To find where the uniaxial stress of Si3Ge (Cm) equals −1.70 GPa within 0.20 GPa, we vary the strain along [001] under uniaxial stress and calculate each setting with Tersoff in LAMMPS 22 Jul 2025. We compute this quantity only at -2, -1, +1 and +2 %.

The search begins at +2 %, which yields 1.75 GPa. Because more stretching needs more tensile stress and the present value is too high, we choose −1 % as the next setting. It gives −0.87 GPa.

The straight line through the two most recent points crosses the target at roughly −2.0 %. Running at −2 %, as close as the settings allow, gives −1.73 GPa. With this value inside the tolerance around the target of −1.70 GPa, the search concludes.